Which of 11 crystals of space group I4/mmm reaches an elastic constant C33 of 196.58 GPa, to within 8.00 GPa? Candidates are calculated in turn with PET-OMat-S in UPET 0.3.1. Earlier calculations provide the volume per atom of all candidates, as summarized below.

```
candidate  volume per atom (Å³)
Ta3Nb2                   18.266
Rb5Cd2As3                34.811
Ba3Sn2O7                 16.095
Ni2Cu2Rh                 11.940
ScPd7As2                 16.732
CuPdSn                   17.144
FeCo2Ni2                 11.006
AlSn2                    24.335
ZrPd7As2                 16.911
AlCo2Cu2                 11.548
Li2SiN2                  14.137
```

Among crystals of space group I4/mmm, a larger volume per atom mostly goes with a lower elastic constant C33, according to earlier results. The search uses this trend to pick the next candidate.

The first candidate is ZrPd7As2, with an elastic constant C33 of 161.57 GPa. Since the result falls short of the target, the next choice is Ni2Cu2Rh, whose volume per atom of 11.940 Å³ is smaller. It yields 202.08 GPa. This is the crystal that matches 196.58 GPa, found after two runs.